# Finding the biaxial strain in the (001) plane at which YInN2 (P4/mmm) reaches a given volume per atom

Runs with PBEsol in VASP were made to find the biaxial strain in the (001) plane at which YInN2 (P4/mmm) had a volume per atom of 13.95 Å³, within 0.04 Å³. Runs were possible only at the following settings: -2, -1, 0, +1 and +2 %.

Starting at 0 %, the calculated value was 13.56 Å³.
The run left the value too low. As stretching a crystal usually gives it more volume, the setting was moved to +1 %, and the result was 13.74 Å³.
A linear estimate from the last two runs put the target at about +2.2 %, so the next run was made at the nearest available setting, +2 %. It gave 13.93 Å³.
The tolerance was met at this point, and the search ended.

For reference, the runs described above are listed below in the order in which they were made.

```
strain (%)	volume per atom (Å³)
0	13.56
1	13.74
2	13.93
```